### Finding the biaxial strain in the (0001) plane that gives WMoN2 (P-3m1) a desired mean nearest-neighbour distance

For WMoN2 (P-3m1), the biaxial strain in the (0001) plane is sought at which its mean nearest-neighbour distance comes to 2.178 Å, within 0.001 Å, by means of PBEsol calculations performed with SIESTA 5.4.2. Calculations are available only at 0, +0.8, +1.6 and +2.4 %, so the answer can be given only in terms of these settings.

Starting at 0 %, the first run returns 2.169 Å.

The value obtained so far is too low, and since stretching a crystal usually moves its atoms apart, the next run was placed at +1.6 %, which gave 2.178 Å. The result is thus within the tolerance, which concludes the search after two runs.